Finding the pressure that gives ScAg4 (I4/m) its wanted lattice parameter c

This search asks at which pressure ScAg4 (I4/m) reaches a lattice parameter c of 4.0137 Å, within 0.0040 Å. UPET 0.3.1 with PET-OMat-S supplies the values. Only the settings 0, 2, 4, 6 and 8 GPa are available for a run, and the search stays within them.

At 0 GPa, the first calculation yields 4.0683 Å.

The current result is too high. Since pressure usually shortens the lattice parameters, the next run moves to 4 GPa, which gives 4.0162 Å.

This meets the target of 4.0137 Å within the tolerance, after two runs in total.